## Which pressure gives HC4NCl (P-1) the wanted density?

For HC4NCl (P-1), the task is to find the pressure at which the density comes to 2.02 g/cm³, give or take 0.02 g/cm³. The runs were done with HSE06+D3 in VASP. Since the calculations can only be done at 0, 2, 4 and 6 GPa, the question really comes down to which of these settings gets closest.

At 0 GPa, the starting point, the result is 1.78 g/cm³.

The current result is too low, and pressure raises the density. Putting those two together, the next setting to try was 4 GPa. It gave 2.17 g/cm³.

A straight line through the last two runs reaches the target at about 2.5 GPa. The nearest setting available is 2 GPa, which gives 2.02 g/cm³.

That is close enough to 2.02 g/cm³, so no further runs were needed.